Change in volume per atom of HfWO5 (I4mm) as a function of pressure

A series of PBE calculations with VASP was used to identify the pressure at which the change in volume per atom of HfWO5 (I4mm) comes to -1.246 %, within 0.200 %. Calculations are available only at the following settings: 1.5, 3, 4.5 and 6 GPa.

We began at 3 GPa, which yields -2.306 %. This is too low, and since the direction of change is not yet known, a second run was made at 1.5 GPa. It gives -1.170 %. The tolerance is thus satisfied, and the search terminates after two runs.